The aim is the biaxial strain in the (001) plane that brings the mean nearest-neighbour distance of CuPbO2 (P4/nmm) to 2.067 Å, within 0.002 Å. Calculations with rev-vdW-DF2 in VASP answer this. Runs exist for -1.6, -0.8, 0, +0.8 and +1.6 % and for no other setting.

Starting at 0 %, the result is 2.055 Å.

Because stretching a crystal usually moves its atoms apart, a value that is too low calls for +0.8 %. This gives 2.066 Å.

This lies within tolerance, so the search stops after two runs.